The aim is the biaxial strain in the (0001) plane at which ZnGeN2 (P3m1) has a volume per atom of 11.534 Å³, to within 0.020 Å³. Calculations use PBEsol in VASP 6.6.1. The available settings are 0, +0.75, +1.5 and +2.25 %. No other setting can be run.

At +0.75 %, the first calculation gives 11.653 Å³.
It is known that stretching a crystal usually gives it more volume. Because the current value is too high, the next run used 0 % and obtained 11.522 Å³.
Since the result is within the tolerance, the search ends.
Interpolating between the runs places exactly 11.534 Å³ near +0.069 %.